**InSb (zinc blende): adjusting share of Sb replaced by As to reach a given volume per atom**

The question is which share of Sb replaced by As gives InSb (zinc blende) a volume per atom of 34.772 Å³, allowing a deviation of 0.300 Å³. I answer it with Quantum ESPRESSO 7.5, at the PBE level. Only the settings 0, 25, 50, 75 and 100 % are open to calculation.

The first run, at 50 %, gives 32.940 Å³. This lies too low, but from one point I cannot tell which way the setting should move. A second run at 0 % gives 36.395 Å³. A linear estimate from the last two runs puts the target near 23 %. I run at 25 %, the closest available setting, and get 34.657 Å³. This is within the tolerance, so I stop here.